Runs with PET-OMat-S in UPET determine at which biaxial strain in the (0001) plane the density of Al2O3 (R-3c) equals 3.952 g/cm³, within 0.009 g/cm³. The search is limited to the settings -1.5, -0.75, 0, +0.75 and +1.5 %.

At 0 %, the first calculation yields 3.869 g/cm³. The value so far is too low. Since stretching a crystal usually lowers its density, the search moves to −1.5 %, which gives 3.956 g/cm³. The target of 3.952 g/cm³ is met within the tolerance, so no further run is needed. By interpolation, the runs give about −1.431 % as the setting for exactly 3.952 g/cm³.